We want to know at what pressure the Fermi velocity of NiCu (R-3m) comes to 3.99 ×10⁵ m/s, give or take 0.01 ×10⁵ m/s. To find out, we run PBEsol in Quantum ESPRESSO 7.5. You can pick from 0, 2, 4 and 6 GPa, and no other settings are possible for the runs.

At 0 GPa, our first calculation gives 3.88 ×10⁵ m/s. The first run, at the outermost setting, gave a value that is too low. With that, the search can only move in one direction. Next comes 2 GPa, with a result of 3.92 ×10⁵ m/s.

A linear estimate from the last two runs points to about 5.5 GPa. We take 6 GPa, the closest available setting, and get 3.99 ×10⁵ m/s. This value is close enough to the target, and we stop after three runs.